**Finding the pressure that gives Zn2GeSbP (P4mm) a target density**

For Zn2GeSbP (P4mm), we search for the pressure that gives a density of 5.416 g/cm³ within 0.030 g/cm³, using PBE in GPAW 26.7.0. A run is possible at 0, 1.5, 3 and 6 GPa, and at no setting in between or beyond.

The first run, at 0 GPa, gives 5.250 g/cm³.
The value so far is too low. Since pressure raises the density, the search moves to 3 GPa, which gives 5.575 g/cm³.
The last two runs, joined by a straight line, point to about 1.5 GPa. The closest available setting, 1.5 GPa, gives 5.420 g/cm³.
This value falls within the tolerance of the target, so the search ends here after three runs.